# Adjusting the electron affinity of SiGeN2O (P2_1) by varying the thickness of a film with (001) faces

We look for the thickness of a film with (001) faces that brings the electron affinity of SiGeN2O (P2_1) to 3.75 eV within 0.01 eV, calculating with PBEsol in GPAW. Within this protocol, a run can be made at each of 4.8, 9.6, 14.4 and 19.2 Å, and at no setting outside this list.

A first calculation at 9.6 Å returns 3.82 eV. Since the result is too high and the direction of change is not yet known, a second setting, 19.2 Å, is tested. It gives 3.72 eV. The target is enclosed by the runs at 9.6 Å and 19.2 Å. A run at 14.4 Å, inside that range, gives 3.75 eV. With this the target of 3.75 eV is met within the tolerance, and the search is complete.

To close the protocol, the runs are listed below in the same order in which they were made.

```
thickness (Å),electron affinity (eV)
9.6,3.82
19.2,3.72
14.4,3.75
```